Using VASP with PBE, we search for the biaxial strain in its plane that gives Bi2Te3 (single layer) an electron affinity of 4.369 eV, accepting any result within 0.020 eV of this value. Within the present set of calculations, the setting can take only the values -1, 0, +1 and +2 %, and values in between are not accessible.

The first run, at +1 %, gives 4.648 eV. The first value is above the target, and to learn which direction to take, we perform a second run at -1 %, where the result is 4.363 eV. The result therefore agrees with the target of 4.369 eV within the tolerance, and no further runs are needed.